To find the thickness of a film with (100) faces at which KAlF4 (I-4m2) had an electron affinity of 2.775 eV, within 0.004 eV, a series of PBE calculations was run in the unnamed code. Runs could be performed only at 7.3, 11, 14.6 and 18.3 Å.

At 11 Å, the first run gave 2.708 eV. Too low a value had been obtained, and with only one run the direction was unclear. At 7.3 Å, the second run gave 2.676 eV. That step moved away from the target, and a run on the other side, at 14.6 Å, gave 2.773 eV. This met the target within the tolerance, which concluded the search.